This entry follows a search among 10 crystals that contain magnesium for a band gap of 6.51 eV, to within 0.30 eV. Each candidate was calculated in turn with PBEsol in Quantum ESPRESSO. The candidates are listed below together with their mean atomic mass, which was already available.

| candidate | mean atomic mass (u) |
|---|---|
| Mg4GeSnSe4O4 (Cm) | 47.7 |
| Mg2CdPb (F-43m) | 92.1 |
| CaMg3S4 (Pm-3m) | 30.2 |
| CsKMg2F6 (Fm-3m) | 33.5 |
| MgHg2O3 (P-3m1) | 78.9 |
| MgCdHF3 (Cmcm) | 32.5 |
| MgAl2GeN4 (I-4) | 25.9 |
| MgZnGeSnO6 (R3) | 37.7 |
| MgF2 (P3_121) | 20.8 |
| Mg3MnZnCdO6 (Cm) | 33.5 |

Earlier data on crystals that contain magnesium point the way here. Those with a higher mean atomic mass mostly show a smaller band gap.

A first calculation for CaMg3S4 yields a band gap of 2.38 eV. Since the value is too low, the next candidate should have a lower mean atomic mass. That is MgF2, at 20.8 u, and it yields 6.51 eV. So this is the crystal we were after, and no further candidates need checking.